**Ni3Cu3Sn2 (Pm): adjusting strain along [100] under uniaxial stress to reach a set mean nearest-neighbour distance**

Task: find the strain along [100] under uniaxial stress at which the mean nearest-neighbour distance of Ni3Cu3Sn2 (Pm) reaches 2.564 Å, within 0.001 Å. Calculations with PBE in the unnamed code answer this. Runs are possible only at -3, -2, -1 and 0 %.

At 0 %, the first result is 2.585 Å.

Because stretching a crystal usually moves its atoms apart, a value that is too high calls for a move toward -1 %. There the result is 2.578 Å.

By a linear estimate, the target lies near -3.0 %. The next run uses the nearest setting, -3 %, and returns 2.564 Å.

Here the search ends, since the result is within the tolerance.